The aim was a mean nearest-neighbour distance of 2.863 Å for YPtSn (half-Heusler), with a tolerance of 0.004 Å, reached by varying the share of Sn replaced by Ge. All runs were done in VASP at the r2SCAN level. Runs were available for 0, 25, 50, 75 and 100 %, and only for these.

A first run was made at 75 %. It gave 2.791 Å. The first value fell short of the target, and a second run at 25 % was needed to find the direction. It gave 2.834 Å.

Moving in the same direction, the next run was at 0 %, which gave 2.866 Å. At 0 % the value was 2.866 Å, close enough to 2.863 Å to end the search. Interpolation between the runs put exactly 2.863 Å at about 2.3 %.